This search covers 14 crystals of space group Cm that contain antimony, and the aim is a formation energy of −0.159 eV/atom within 0.008 eV/atom. Candidates are calculated one by one with SevenNet-l3i5 in SevenNet.

The table below lists the volume per atom for each candidate, taken from earlier calculations.

| candidate | volume per atom (Å³) |
|---|---|
| Ga7SbAs2P4 | 22.700 |
| Ga5SbAsPN2 | 18.401 |
| Al2GaInSb2AsP | 27.419 |
| Al4InSb5 | 31.404 |
| AlGa4SbAs4 | 24.965 |
| In7SbAs2P4 | 28.646 |
| AlGa2InSbAs3 | 26.519 |
| In3Sb2As | 34.217 |
| AlGa4SbAs3P | 24.197 |
| AlGa2InSb3As | 29.785 |
| Al3GaIn2Sb3As3 | 28.480 |
| Al2Ga2InSbAs4 | 26.156 |
| Al7SbAs2P4 | 22.715 |
| Al4In4Sb3AsP4 | 27.297 |

Earlier results for crystals of space group Cm that contain antimony show that those with a larger volume per atom mostly have a higher formation energy, and this guides the choice.

Starting with Al2Ga2InSbAs4, the calculation gives −0.322 eV/atom. With the result too low, Al4InSb5 is chosen for its larger volume per atom of 31.404 Å³. It yields −0.159 eV/atom. Thus the crystal being looked for is found after two runs.